# Which value of the share of Ge replaced by In brings GeSeS (P-3m1) to the wanted lattice parameter c

I wanted to find the share of Ge replaced by In at which GeSeS (P-3m1) has a lattice parameter c of 11.612 Å (tolerance 0.003 Å), so I ran CP2K with LDA at several settings. The settings available to me are 0, 4.17, 7.14 and 12.5 %, and nothing in between.

At 4.17 %, the first result was 11.638 Å. That is too high, and from one run I couldn't tell which way to go, so I tried 12.5 % next. It gave 11.676 Å.

That moved away from the target. I switched to 0 %, on the other side, and got 11.611 Å. This meets the target of 11.612 Å within the tolerance, and I ended the search after three runs. Exactly 11.612 Å should be reached near 0.15 %, interpolating between the results.